## Band gap of InPO4 (Pnma) as a function of strain along [010] under uniaxial stress

Question: at which strain along [010] under uniaxial stress does the band gap of InPO4 (Pnma) reach 3.524 eV, within 0.009 eV? We answer this with SCAN calculations in VASP. We did not relax the structures again here. They had already been relaxed with r2SCAN. Runs can be done at -2.4, -1.2, 0, +1.2 and +2.4 % and nowhere else. Any answer has to come from one of these settings.

The search begins at 0 %, with a result of 3.640 eV. The value is above the target. To find the direction, a second run is made at -2.4 %. The result is 3.705 eV.

The last change made things worse. We turn around and run +1.2 %, which gives 3.591 eV. Drawing a straight line through the last two results gives about +3.3 %. The next run is at +2.4 %, the nearest option. The result is 3.522 eV. That is within the tolerance of the target. The search ends here.